The task is to find, among 11 crystals that contain phosphorus, one whose estimated Vickers hardness is 3.2 GPa, within 0.1 GPa. I calculate candidates one by one with MACE-MPA-0+D3(BJ) in MACE 0.3.16.

From earlier calculations, the candidates have the following values of bulk modulus.

| candidate | structure | bulk modulus (GPa) |
|---|---|---|
| GaAlP2 | Pmn2_1 | 92 |
| In4SbAsP2 | P-42m | 60 |
| Al3Ga2InAs5P | Cm | 80 |
| In4As3P | P-43m | 62 |
| Ga4Sb2AsP | Pm | 67 |
| Ga5InAs5P | Cm | 73 |
| Ga4SbAsP2 | P-42m | 74 |
| Ga3In3AsP5 | Cm | 74 |
| Al4SbAsP2 | P-42m | 88 |
| GaAlP2 | P-4m2 | 93 |
| In4As2PN | I-4 | 74 |

I let earlier results for crystals that contain phosphorus guide the choice. In those, the estimated Vickers hardness is mostly higher where the bulk modulus is higher. For Ga4Sb2AsP, the first candidate, the estimated Vickers hardness comes out at 5.1 GPa. The value is too high. Next is In4SbAsP2, with a lower bulk modulus of 60 GPa, and it gives 3.3 GPa. It falls within the tolerance, so this crystal is the one, found after two runs.